**Worked example: the pressure at which Ge2SiN4 (Cc) reaches a given band gap**

For Ge2SiN4 (Cc) we seek the pressure that brings its band gap to 3.22 eV, allowing a tolerance of 0.06 eV. The calculations are run with PBE in CP2K 2026.2. All geometries were taken from earlier relaxations with PBEsol. Runs are available at 0, 4, 8 and 16 GPa only, so the answer must be sought among these settings.

A first calculation at 16 GPa yields 3.37 eV.

The opening run, at an extreme setting, gave too high a value. That leaves settings on a single side. Next is 4 GPa, with a result of 2.86 eV.

The target lies between the results at 4 GPa and 16 GPa, so the next run is at 8 GPa, between the two. It gives 3.05 eV.

The neighbouring settings 8 GPa and 16 GPa give results on either side of the target of 3.22 eV, and neither is within the tolerance. Of the two, 16 GPa comes closer, with 3.37 eV. If the result varied linearly between them, the target would be reached at about 12.3 GPa.